For CdHg3O4 (Pm), the biaxial strain in the (010) plane is varied until the strain normal to the plane is -1.08 % within 0.30 %. All runs use rVV10 in the unnamed code. Runs are possible only at the following settings: -2, -1, +1 and +2 %.

A first run at -1 % yields 1.30 %. The current value is too high. It is known that a crystal that is stretched in a plane usually gets thinner across it. The next setting is therefore +2 %, giving -2.58 %. Taking the last two runs as a straight line, the target falls at about +0.8 %. The closest setting available, +1 %, yields -1.29 %. This meets the target within the tolerance. The search ends after three runs.